Screening crystals that contain lanthanum for a specified maximum zone-centre phonon frequency without LO shift

The question is which of 12 crystals that contain lanthanum reaches a maximum zone-centre phonon frequency without LO shift of 858.1 cm⁻¹ to within 30.0 cm⁻¹. Candidates are calculated one after another with PBEsol in the unnamed plane-wave code.

For each candidate, the volume per atom is already available from previous calculations, as follows.

| candidate | structure | volume per atom (Å³) |
|---|---|---|
| LaZnAuAs2 | P3m1 | 22.0 |
| La2CuPd | P4/mmm | 23.3 |
| La2SiGeO7 | Cm | 15.1 |
| LaTiPt2 | Heusler | 19.6 |
| La5As4P | Immm | 28.1 |
| Ba2LaNbO6 | C2/m | 15.8 |
| LaAg2 | P6/mmm | 23.3 |
| La2YAlO6 | P4/mmm | 13.2 |
| LaZrNO2 | Pmma | 14.2 |
| LaC6 | P6_3/mmc | 10.9 |
| LaLuO3 | P-6m2 | 19.6 |
| La2GaInO6 | R3 | 13.9 |

Earlier results for crystals that contain lanthanum show that those with a larger volume per atom mostly have a lower maximum zone-centre phonon frequency without LO shift. This guides the choice of candidates.

The calculation of LaLuO3, as first candidate, yields 623.9 cm⁻¹.

Below target. Next: Ba2LaNbO6, smaller volume per atom (15.8 Å³). Result: 752.3 cm⁻¹.

The last two results, taken on a straight line, point to a volume per atom of about 12.7 Å³. The next candidate is therefore La2YAlO6 (13.2 Å³), giving 839.8 cm⁻¹.

The crystal sought has thus been found, and the search is complete.